Our goal is to find, among 9 crystals of three elements, a crystal with an elastic constant C44 of 116 GPa, to within 3 GPa. The elastic constant C44 is calculated with MACE-MPA-0 in MACE, one candidate at a time.

From earlier calculations, we already know the volume per atom of each candidate:

```json
[
  {"candidate": "VRuGe2", "structure": "Heusler", "volume per atom (Å³)": 14.190},
  {"candidate": "In4CuAu", "structure": "I422", "volume per atom (Å³)": 21.716},
  {"candidate": "Sc3TlB", "structure": "Pm-3m", "volume per atom (Å³)": 20.326},
  {"candidate": "Al3Pt4Ir", "structure": "P3m1", "volume per atom (Å³)": 14.928},
  {"candidate": "Hf3TiN4", "structure": "Pm-3m", "volume per atom (Å³)": 11.239},
  {"candidate": "AuPd2Sn", "structure": "P4/mmm", "volume per atom (Å³)": 17.558},
  {"candidate": "Hf3CN", "structure": "R32", "volume per atom (Å³)": 14.367},
  {"candidate": "In6Sb5N", "structure": "P31m", "volume per atom (Å³)": 31.429},
  {"candidate": "VPtSi", "structure": "half-Heusler", "volume per atom (Å³)": 16.149}
]
```

Earlier results give a useful rule for crystals of three elements: where the volume per atom is larger, the elastic constant C44 is mostly lower. We let this guide the choice. Our first choice is Sc3TlB, and we get 35 GPa. With the value below the target, Hf3TiN4 is tried next for its smaller volume per atom of 11.239 Å³. The result is 116 GPa. This is the crystal we were looking for, so the search ends here.